Calculations with PBEsol in VASP 6.6.1 determine at which biaxial strain in the (110) plane the mean nearest-neighbour distance of Pb5Se4S (I4/mmm) reaches 2.948 Å within 0.004 Å. Runs exist for -2.25, -1.5, -0.75 and 0 % and for no other setting.

Starting at -1.5 %, the result is 2.962 Å.

-2.25 % is chosen next because the value is too high and stretching a crystal usually moves its atoms apart. It gives 2.940 Å.

No setting meets the tolerance. The target 2.948 Å lies between the results for the neighbouring settings -2.25 % and -1.5 %, and neither is close enough. The closest is -2.25 %, with 2.940 Å. Linear interpolation reaches the target at about -1.98 %.